Among 16 crystals of four elements, one is wanted with a formation energy of -1.52 eV/atom, give or take 0.10 eV/atom. The formation energy comes from PW91 calculations in SIESTA, run for one candidate at a time. For each candidate, the mean nearest-neighbour distance is known from earlier calculations:

| candidate | mean nearest-neighbour distance (Å) |
|---|---|
| SrLaFeO4 (Cmcm) | 2.1450 |
| ZrTiPb2O6 (P4mm) | 2.0653 |
| TaWSiGe (Pmm2) | 2.5913 |
| Sc4AlInOs2 (Pmmm) | 2.8442 |
| ZnHgS2O8 (Pm) | 1.6188 |
| Hf4Nb2CN5 (P-3m1) | 2.2392 |
| La2HfTiO7 (Imma) | 2.1067 |
| BaSrTi2O6 (Imm2) | 2.0707 |
| HfNb2Mo2C5 (Imm2) | 2.2243 |
| CaCdAsCl (P-6m2) | 2.7327 |
| Mg2HgSeS2 (Imm2) | 2.5274 |
| ZrTiSiGe (P2_1) | 2.5842 |
| ZnH2SO5 (P-1) | 1.4083 |
| MgZnGa4O8 (F-43m) | 2.0092 |
| Li4H3BrO3 (P2_1/m) | 1.4878 |
| SrCaHf2O6 (P4/mmm) | 2.2318 |

For crystals of four elements, earlier results point to a simple pattern: the mean nearest-neighbour distance and the formation energy tend to rise together. A larger mean nearest-neighbour distance mostly means a higher formation energy, and the choice follows from that.

The search starts with Mg2HgSeS2, which gives -1.06 eV/atom. That is too high, so the next candidate has a smaller mean nearest-neighbour distance: Hf4Nb2CN5, with 2.2392 Å. It gives -1.55 eV/atom. This is the crystal that was being looked for, so the search ends here.